Here we have 9 crystals of the NiAs type, and we want the one whose minimum direct gap is 2.87 eV, give or take 0.10 eV. The minimum direct gap of each candidate gets calculated with r2SCAN in GPAW, one after the other.

Earlier calculations have the formation energy for all the candidates, listed below.

<table>
<tr><th>candidate</th><th>formation energy (eV/atom)</th></tr>
<tr><td>ZnS</td><td>-0.6597</td></tr>
<tr><td>BaO</td><td>-2.6905</td></tr>
<tr><td>PbTe</td><td>-0.4603</td></tr>
<tr><td>SrO</td><td>-2.8678</td></tr>
<tr><td>CdS</td><td>-0.6901</td></tr>
<tr><td>MgSe</td><td>-1.4516</td></tr>
<tr><td>BaS</td><td>-2.3195</td></tr>
<tr><td>CdSe</td><td>-0.6171</td></tr>
<tr><td>AlN</td><td>-1.2553</td></tr>
</table>

Going by earlier results for crystals of the NiAs type, those whose formation energy is higher mostly have a minimum direct gap that is smaller. That steers the next pick. The search opens with BaS, with a minimum direct gap of 2.73 eV. Below the target. Next is BaO, whose formation energy is lower at -2.6905 eV/atom, giving 2.85 eV. So this is the crystal we were looking for.